## Matching a wanted shear modulus among crystals that contain hafnium

The question is which of 10 crystals that contain hafnium has a shear modulus of 90 GPa, within 3 GPa. The shear modulus is calculated with PET-OMat-S in UPET 0.3.1, for one candidate at a time. The following table collects known values. It lists the formation energy of each candidate, as found in earlier calculations.

| candidate | structure | formation energy (eV/atom) |
|---|---|---|
| ZrHfTi2Si4 | P-1 | −0.80 |
| HfNi3Si3Ge | Pm | −0.39 |
| HfNbSi2 | Pmmm | −0.39 |
| Hf2SiN4 | Cc | −1.39 |
| HfTaCrN3 | P3m1 | −1.07 |
| BaHfBiSb | R3m | −0.58 |
| ZrHf2CN2 | P3m1 | −1.58 |
| Hf3VSi8 | C222 | −0.44 |
| Hf2CoPt3Si4 | C222 | −0.76 |
| HfC | zinc blende | −0.38 |

Among crystals that contain hafnium, the formation energy and the shear modulus mostly move in opposite directions. So a higher formation energy points to a lower shear modulus. This guides the next choice.

The search begins with HfNi3Si3Ge, which gives 49 GPa. The result is too low. The next candidate is Hf2CoPt3Si4, with a lower formation energy of −0.76 eV/atom. It gives 67 GPa. Since this is too low, HfTaCrN3 is chosen next. Its formation energy, −1.07 eV/atom, is lower. It gives 121 GPa. A linear estimate from the last two results places the target near a formation energy of −0.89 eV/atom. The closest remaining candidate is ZrHfTi2Si4 (−0.80 eV/atom). It gives 91 GPa. This crystal is the one sought. The search took four runs.